At what uniaxial strain along z does the minimum direct gap of Mg2Ge (antifluorite) come to 1.10 eV, within 0.01 eV? The runs below, done with LDA in the unnamed plane-wave code, answer this. Keep in mind that we can run it at -0.5, 0, +0.5, +1 and +1.5 %, and at no other setting.

I started at 0 %, which gave 1.16 eV.

This is above the target, but a single run doesn't show which way to move. A second run at +1 % gave 1.09 eV.

This result is close enough to 1.10 eV, so no further runs are needed. The search took two runs in total.